### WMoS4 (Pm): finding the biaxial strain in the (001) plane that gives the wanted mean nearest-neighbour distance

The mean nearest-neighbour distance of WMoS4 (Pm) should come to 2.4121 Å (tolerance 0.0008 Å). The biaxial strain in the (001) plane is varied, and each setting is calculated with MACE-MPA-0+D3(BJ) in MACE. We can set up runs at 0, +0.75, +1.5 and +2.25 % and at no other setting.

The first setting tried is +2.25 %, which gives 2.4182 Å. So far the value is too high. Known from physics: stretching a crystal usually moves its atoms apart. Next run uses +0.75 % and gives 2.4099 Å. The last two runs, joined by a straight line, put the target near +1.15 %. Next is +1.5 %, the nearest available, with 2.4141 Å. Neither +0.75 % nor +1.5 % comes within the tolerance, though 2.4121 Å lies between their results and no setting lies between them. Nearest: +1.5 %, with 2.4141 Å. Drawing a straight line between the results gives about +1.14 %.